At which thickness of a film with (100) faces does WO3 (P4/ncc) attain an ionisation energy of 8.560 eV, within a tolerance of 0.010 eV? Calculations with PBEsol in VASP are used to answer this. Runs can be carried out at 5.3, 7.9, 10.5 and 13.2 Å only.

The first run, at 5.3 Å, gives 8.408 eV. At the extreme setting used first, the computed value is too low. The remaining settings lie on a single side, and 10.5 Å is taken next. It gives 8.623 eV. The target is enclosed by the runs at 5.3 Å and 10.5 Å. A calculation at 7.9 Å, which lies between them, gives 8.565 eV. This result is within the tolerance, and the search ends after three runs.